### Finding among crystals that contain oxygen a crystal with a given band gap

Which of 14 crystals that contain oxygen has a band gap of 3.03 eV, within 0.08 eV? The band gap is calculated for one candidate at a time with HSE06@PBE in GPAW. The crystal structures used here were relaxed beforehand with rVV10. Each candidate's mean atomic mass is already known. The table below lists these values.

| candidate | structure | mean atomic mass (u) |
|---|---|---|
| SnPbO2 | P4mm | 89 |
| Ge3Sn5O8 | Cm | 59 |
| PdPtSe4O10 | P-1 | 49 |
| WMoO6 | Pm | 47 |
| In2Ge2O5 | P-3m1 | 51 |
| HfZnGe2O5 | P3m1 | 52 |
| LaNbPb2O6 | Pmm2 | 74 |
| PtSO | P3m1 | 81 |
| ZnSn3O4 | Pmm2 | 61 |
| SnO | Pmn2_1 | 67 |
| Sn4TeSeSO | Pm | 91 |
| MoO3 | Pnma | 36 |
| SnPb3O4 | I4mm | 101 |
| Pb4TeSeSO | Pm | 135 |

The choice of candidates is guided by earlier results for crystals that contain oxygen: there, a higher mean atomic mass mostly comes with a smaller band gap. The first crystal to be calculated is Sn4TeSeSO, and the result is 0.47 eV. Since the value is too low, a candidate with a lower mean atomic mass is chosen next. This is MoO3, whose mean atomic mass is 36 u, and its result is 3.43 eV. From the last two points, a straight line predicts a mean atomic mass of roughly 43 u. The nearest remaining crystal is WMoO6, with 47 u. It yields 3.05 eV. The search is complete after three runs, because this crystal matches the target within the tolerance.